**Matching a target elastic constant C33 within crystals of space group P-6m2**

Among 14 crystals of space group P-6m2, we look for an elastic constant C33 of 425 GPa, within 20 GPa, by computing one candidate at a time with PBEsol in the unnamed code.

The following table collects the mean nearest-neighbour distance of each candidate as obtained in earlier calculations.

| candidate | mean nearest-neighbour distance (Å) |
|---|---|
| Ta3W2N5 | 2.20 |
| InNi6Sn | 2.52 |
| Cu3Pd3Sn2 | 2.68 |
| Ta4NbN5 | 2.21 |
| Ta2NbCN2 | 2.22 |
| W2SiGe | 2.52 |
| Mo2SiC | 2.28 |
| Ta2P3 | 2.36 |
| Ta2Nb2VN5 | 2.18 |
| Ta2MoN3 | 2.20 |
| AlCu6Rh | 2.55 |
| Na2LiCuS2 | 2.51 |
| TiNi6Si4 | 2.28 |
| In2Ni3Cu | 2.49 |

The choice of candidates follows a trend seen in earlier results for crystals of space group P-6m2. In these, a larger mean nearest-neighbour distance usually comes with a lower elastic constant C33.

The first candidate is Mo2SiC, whose elastic constant C33 comes out at 538 GPa. The result lies above the target, which points to Ta2P3 with its larger mean nearest-neighbour distance of 2.36 Å. It yields 437 GPa. With this result inside the tolerance, the search identifies this crystal and concludes after two runs.